# Strain along [0001] under uniaxial stress required for a target mean nearest-neighbour distance in SiGe5Sn2 (P3m1)

Calculations with PET-OMat-S, carried out in UPET 0.3.1, were used to determine the strain along [0001] under uniaxial stress at which the mean nearest-neighbour distance of SiGe5Sn2 (P3m1) equals 2.533 Å within 0.001 Å. Results exist for the settings 0, +0.75, +1.5 and +2.25 % only. Intermediate settings were not computed.

The search begins at 0 %, where the result is 2.526 Å. As stretching a crystal usually moves its atoms apart, and the value obtained so far was too low, the search continued with +1.5 %. The result was 2.539 Å. On a straight line through the last two results, the target lies at approximately +0.81 %. At +0.75 %, the closest available setting, the value is 2.533 Å. This value lies within the tolerance of the target, and the search stops after three runs.